The task is to find the biaxial strain in the (010) plane at which the mean nearest-neighbour distance of ZrTi3O8 (C222) reaches 1.90 Å, within 0.01 Å. Rigid-ion Morse calculations in LAMMPS provide the answer. We can run calculations only at -1.5, 0, +1.5 and +3 %.

The search begins at 0 %, which gives 1.93 Å.

The current result is too high, and stretching a crystal usually moves its atoms apart. The search therefore tries -1.5 % next and obtains 1.90 Å. That result meets the tolerance, and the search ends after two runs.